This memo sets out a search for the biaxial strain in the (001) plane giving ZrSiS (P4/nmm) a strain normal to the plane of 2.0 % within 0.2 %, using PBEsol calculations in GPAW 26.7.0. For this study, calculations are possible at -2.4, -1.2, +1.2 and +2.4 % and at no other setting.

At +1.2 % the result is -0.7 %. Because a crystal that is stretched in a plane usually gets thinner across it, a value that is too low points towards -1.2 %. That setting is run next and yields 0.8 %. A straight line through the last two runs suggests -3.1 %. The nearest setting that can be used is -2.4 %, giving 1.9 %. This is within tolerance of the target, so the search ends after three runs.

The table below lists each run in turn, from first to last.

```
strain (%)	normal strain (%)
1.2	-0.7
-1.2	0.8
-2.4	1.9
```